What biaxial strain in the (001) plane puts the mean nearest-neighbour distance of EuTe (rock salt) at 3.24 Å? Within 0.01 Å is good enough. We try settings one by one with r2SCAN in VASP 6.6.1. We can't pick any setting we like. We can run at -3, -2, -1 and 0 %, and only there.

First run: -2 %. Result: 3.20 Å. The last value was too low. We know stretching a crystal usually moves its atoms apart. That tells us the side to search. -1 % is next, and it gives 3.24 Å. That is inside the tolerance. We end the search after two runs.